This page follows a search among 9 crystals that contain germanium for a formation energy of -0.601 eV/atom, within 0.080 eV/atom. Each candidate gets its own SevenNet-l3i5 calculation in SevenNet.

Earlier calculations give the volume per atom for every candidate, as the following table shows.

| candidate | volume per atom (Å³) |
|---|---|
| Ru4GeSn3 (R3) | 17.151 |
| GeC3O8 (C2) | 9.385 |
| Mg2TiGeO6 (C2/m) | 9.739 |
| PdIr3Si3Ge (Pm) | 14.964 |
| MgZn3Ge4O12 (C2) | 12.311 |
| Hf2SiGe3N8 (R-3m) | 11.159 |
| CuAgGeS3 (Cm) | 20.755 |
| TaNb3Ge4Sn2Sb2 (I4mm) | 19.075 |
| Hf2GePbO6 (P4/mmm) | 14.036 |

Among crystals that contain germanium, a larger volume per atom mostly goes with a higher formation energy, according to earlier results. This guides which candidate we try.

We start with TaNb3Ge4Sn2Sb2, which gives -0.254 eV/atom. Since the value is too high, we try Ru4GeSn3, which has a smaller volume per atom (17.151 Å³). It gives -0.082 eV/atom. Ru4GeSn3 moves the result away from the target, which shows the limits of the volume per atom as a guide. Since the value is too high, we try PdIr3Si3Ge, which has a smaller volume per atom (14.964 Å³). It gives -0.583 eV/atom. This is the crystal we look for, and no further candidates are needed.